A change in volume per atom of 6.89 %, within 0.20 %, is the target of this search among 9 point defects in crystals that contain oxygen. For each candidate, the change in volume per atom is obtained from a separate r2SCAN calculation in the unnamed code.

Earlier calculations provide the distance to the site's neighbours for each candidate. These values are collected below.

```
candidate  crystal structure                      defect  mean distance to neighbours (Å)
Mg2Zn3O5                R-3m  La-doped, cell of 40 atoms                           2.3131
CaCO3                   R-3c  Cl-doped, cell of 40 atoms                           2.4061
Si3SnO8                 Immm  Ga-doped, cell of 48 atoms                           1.9509
Mg2TiO4               spinel                    12.5% Cl                           2.4150
Cu2O                   Pn-3m   F-doped, cell of 24 atoms                           2.0025
ScNbO4                  P2/c   Y-doped, cell of 24 atoms                           2.2490
CsOs2O6                Fd-3m   C-doped, cell of 36 atoms                           1.7973
SrTiO3                I4/mcm  Sb-doped, cell of 40 atoms                           1.9623
In2Si2O7                C2/m                      25% Nb                           1.9017
```

Earlier results for point defects in crystals that contain oxygen show that those with a larger distance to the site's neighbours mostly have a larger change in volume per atom. This is used to guide the choice of candidates. The search starts with In2Si2O7 with 25% Nb, which gives 5.86 %. A larger distance to the site's neighbours is sought in the next candidate because the last result lies below the target. This leads to F-doped Cu2O, with 2.0025 Å, which gives 2.98 %. The calculation of F-doped Cu2O does not follow the rule of thumb, as the result moved away from the target. Other factors besides the distance to the site's neighbours are thus involved, and the search continues. A larger distance to the site's neighbours is sought in the next candidate because the last result lies below the target. This leads to La-doped Mg2Zn3O5, with 2.3131 Å, which gives 6.83 %. This is within the tolerance around the target of 6.89 %, so this crystal is the one sought. The search is ended after three runs.